The task: find which of 10 crystals that contain lanthanum reaches a formation energy of 0.4897 eV/atom, within 0.1000 eV/atom, calculating one candidate at a time with r2SCAN in GPAW.

For each candidate, the volume per atom is known from earlier calculations:

```
candidate,structure,volume per atom (Å³)
LaH2,fluorite,15.16
KLaZr2O6,I-42m,13.83
LaY2AlO6,R3,13.57
LaAg2,P6/mmm,24.77
LaAg,CsCl type,27.83
La2AlFeSe6,Fm-3m,23.96
LaZn3Si2,P6/mmm,18.13
LaAl6,Pm-3m,31.39
KLaZrHfO6,I-4,13.74
LaRhGe3,I4mm,19.85
```

For crystals that contain lanthanum, earlier results link a larger volume per atom to a higher formation energy in most cases, which guides the choice of candidate.

1. The first result, for LaAg, is -0.2693 eV/atom.
2. Too low. Moving to a larger volume per atom, the next candidate is LaAl6 (31.39 Å³), which yields 0.4774 eV/atom.

This is the crystal that was looked for, and the search ends.